## Searching crystals that contain oxygen for a wanted volume per atom

The search covers 9 crystals that contain oxygen. Target: a volume per atom of 14.4 Å³, within 0.3 Å³. Each run is one SCAN calculation in VASP 6.6.1 for one candidate.

The mean atomic mass is already known for each candidate. The table lists it.

```
candidate     structure  mean atomic mass (u)
KLaTi2O6           Amm2                  37.0
Ba2ZrSnO6         Fm-3m                  58.1
Ba2TiPbO6         Fm-3m                  62.6
K3NaTe2O6           P-3                  41.0
ZrAlAg2BO6          R3m                  40.1
Al3BiO6              R3                  38.6
CaTiO3             Amm2                  27.2
AlCuO2             R-3m                  30.6
HgO         zinc blende                 108.3
```

Earlier results for crystals that contain oxygen show that a higher mean atomic mass mostly goes with a larger volume per atom. This guides the choice.

1. The first candidate is HgO. Its volume per atom comes out at 17.8 Å³.
2. Above the target. Next candidate: Ba2TiPbO6, with a lower mean atomic mass of 62.6 u. Result: 14.3 Å³.

So the search ends with this crystal, close enough to 14.4 Å³.